I need the strain along [001] under uniaxial stress at which Ga3InO6 (Cm) has a mean nearest-neighbour distance of 1.9292 Å, with a tolerance of 0.0004 Å. To find it I ran PBE calculations in SIESTA at several settings. I can run the calculation at 0, +0.8, +1.6 and +2.4 % and at no other setting.

My first setting was +2.4 %, which gives 1.9309 Å. It is known that stretching a crystal usually moves its atoms apart. The value I have is too high, so I stepped to +1.6 % on the appropriate side and obtained 1.9290 Å.

That is within tolerance, so I stopped there. If I interpolate between the runs, 1.9292 Å itself would fall at about +1.684 %.